We search for the pressure that brings the volume per atom of CoPtO2 (R-3m) to 10.009 Å³ within 0.010 Å³, using PET-MAD-S 1.6 in UPET 0.3.1. The setup permits calculations at 0, 1.5, 3, 4.5 and 6 GPa and at no other settings.

The first run, at 0 GPa, gives 10.195 Å³. The current result is too high, and pressure lowers the volume per atom. The search therefore tries 1.5 GPa next and obtains 10.132 Å³. The straight line through the two latest runs hits the target at about 4.4 GPa. We take 4.5 GPa, the nearest setting, and obtain 10.015 Å³. That result meets the tolerance, and the search ends after three runs.